Which of 16 crystals of space group I-4m2 has a bulk modulus of 35 GPa, within 4 GPa? The bulk modulus is calculated with PBEsol in GPAW for one candidate at a time.

Listed below is the mean nearest-neighbour distance of each candidate, taken from earlier calculations.

| candidate | mean nearest-neighbour distance (Å) |
|---|---|
| Hg3Te2S | 2.70 |
| Si3GeSn2 | 2.51 |
| Cd2HgSe2S | 2.59 |
| Mg3Te2Se | 2.69 |
| TiSnO4 | 1.99 |
| In3As2N | 2.43 |
| Al2InSb3 | 2.69 |
| RbZrFeAs2 | 2.79 |
| HgTe | 2.82 |
| MgHg2S3 | 2.50 |
| Lu2VPO8 | 1.74 |
| In3As2P | 2.59 |
| BeCd2Te2S | 2.50 |
| AlB2AsP2 | 2.08 |
| AlGa2As3 | 2.46 |
| Mg3TeSe2 | 2.62 |

For crystals of space group I-4m2, earlier results indicate that the bulk modulus is mostly lower where the mean nearest-neighbour distance is larger. The search uses this as a guide.

The first candidate is BeCd2Te2S, and its bulk modulus comes out as 54 GPa. Since the result is too high, the next candidate has a larger mean nearest-neighbour distance. This is Mg3TeSe2, at 2.62 Å, and it gives 44 GPa. Linear estimation from the last two results suggests a mean nearest-neighbour distance of about 2.73 Å. Nearest among those left is Hg3Te2S, with 2.70 Å, which gives 47 GPa. Contrary to the rule of thumb, Hg3Te2S moved the result away from the target. The mean nearest-neighbour distance therefore does not decide everything, and the search continues. With the result above the target, RbZrFeAs2 is chosen for its larger mean nearest-neighbour distance of 2.79 Å. It gives 33 GPa. The crystal thus meets the target within the tolerance, and the search ended.